The target is a mean nearest-neighbour distance of 1.8450 Å for Si3GeC4 (P3m1), to within 0.0020 Å. Runs with GFN1-xTB in tblite at different values of the pressure are used to locate it. Only the settings 0, 5, 10 and 20 GPa were available for the runs.

We begin at 0 GPa, which yields 1.8713 Å. With the value too high, the choice of the next setting follows from the fact that pressure usually brings the atoms closer together. Accordingly, 5 GPa is tried next, and it yields 1.8572 Å. Based on a linear estimate through the last two runs, the target should lie at about 9.3 GPa. At 10 GPa, the nearest available setting, the result is 1.8444 Å. Since this matches the target of 1.8450 Å within the tolerance, no further runs are needed.